At which pressure does the maximum atomic spin moment of LaMnSbO (P4/nmm) come to 3.564 μB, within 0.008 μB? We settle this by calculations with PBE in VASP. All structures were first relaxed with r2SCAN and then used as they were. Calculations are available only at the following settings: 0, 2, 4 and 6 GPa.

We begin at 0 GPa and obtain 3.676 μB.

Starting at the limit of the range, the first run gave too high a value. The remaining settings all lie on one side of it. Of these, 2 GPa comes next. Its run gives 3.622 μB.

Following a straight line through the previous two results leads to about 4.1 GPa, so the next run is at 4 GPa. It gives 3.569 μB.

With that, the target is met within the tolerance, and the search ends.